Screening crystals that contain silicon by band gap

Among 8 crystals that contain silicon, the search looks for a band gap of 0.8 eV, within 0.1 eV. Each candidate receives its own calculation with HSE06@PBE in GPAW. The geometries rest on a prior relaxation with PBEsol, a different method from the one used for the values.

The following table lists the mean atomic mass of each candidate, which is already known.

```
candidate              mean atomic mass (u)
Si7Ge9 (Pm)                           53.14
MgZn2Al2Si3N8 (Pm)                    25.33
Si3GeO8 (P2/m)                        23.74
Si2Ge (P3m1)                          42.93
SiGePbN4 (I2_12_12_1)                 51.99
Cd3SiO5 (P4/nmm)                      49.48
Si3Ge4Sn (P-43m)                      61.69
BeSiCO (I2_12_12_1)                   16.28
```

Among crystals that contain silicon, a higher mean atomic mass mostly goes with a smaller band gap, according to earlier results. The search uses this to choose candidates.

The search starts with BeSiCO, whose band gap comes out at 2.4 eV.

The result exceeds the target. The search moves to a higher mean atomic mass and takes MgZn2Al2Si3N8 (25.33 u), which gives 3.6 eV.

The step to MgZn2Al2Si3N8 goes the wrong way despite the rule of thumb. The mean atomic mass guides the search only roughly. Since the value lies above the target, the search picks SiGePbN4, whose mean atomic mass of 51.99 u is higher. It gives 1.7 eV.

That is too high, so the next candidate has a higher mean atomic mass: Si3Ge4Sn, with a mean atomic mass of 61.69 u. It gives 0.7 eV.

This matches the target of 0.8 eV, and the search ends after four runs.